We seek the biaxial strain in the (010) plane at which Na2CaSnO4 (C2/m) attains a band gap of 2.15 eV to within 0.01 eV, determining it through PBEsol calculations in Quantum ESPRESSO. Calculations are available only at -1.6, -0.8, 0, +0.8 and +1.6 %, so the answer has to be drawn from these settings.

A calculation at 0 % provides the starting value of 2.08 eV.

Being too low, the value calls for a second run to find the direction, and at -1.6 % this yields 2.21 eV.

A straight line through the last two runs reaches the target at about -0.86 %, and the nearest available setting, -0.8 %, gives 2.15 eV.

This value is within the tolerance of the target, so no further runs were needed, and the search was complete after three runs.